Calculations with r2SCAN+D3(BJ) in GPAW 26.7.0, made one candidate at a time, are used to find which of 11 crystals of three elements reaches a mean nearest-neighbour distance of 2.5388 Å, within 0.0100 Å.

Each candidate comes with a known mean atomic mass, listed here:

```
candidate	structure	mean atomic mass (u)
Ca2AuAs	Heusler	88
MoSeS	P3m1	69
TaMoS4	P-3m1	68
Sn2CS2	I4/mmm	63
ZrSeS2	Pm	59
ZrHf3S8	P-3m1	74
TiPtSe4	P2/m	93
In2AsP	P-4m2	84
TiSeS	R3m	53
HfTeSe	P-3m1	128
Al2SeS	Cm	41
```

Previous results for crystals of three elements suggest a useful rule: where the mean atomic mass is higher, the mean nearest-neighbour distance is mostly larger too. The search makes use of this. First up is TiSeS: its mean nearest-neighbour distance comes out at 2.4766 Å. The last result is too low. Going to a higher mean atomic mass means ZrSeS2, with 59 u, and its result is 2.3913 Å. ZrSeS2 goes the wrong way, which shows that the mean atomic mass alone does not decide the outcome. The search continues. Since the value is below the target, a crystal with a higher mean atomic mass comes next. ZrHf3S8, whose mean atomic mass is 74 u, yields 2.5429 Å. That settles it: this is the crystal that meets the target of 2.5388 Å.